Which biaxial strain in the (0001) plane gives Hf5C2N3 (R-3m) a density of 13.8 g/cm³, within 0.1 g/cm³? Runs with MACE-MPA-0 in MACE settle it. No setting other than -2.4, -1.2, 0, +1.2 and +2.4 % can be run.

We start at +1.2 % and obtain 13.1 g/cm³. So far the result is too low, and stretching a crystal usually lowers its density. The search therefore moves to −1.2 % and obtains 13.6 g/cm³. The linear estimate from the last two runs is about −2.2 %, so the next run is at −2.4 %, the closest available setting: 13.8 g/cm³. The result is close enough to 13.8 g/cm³, and the search ends here.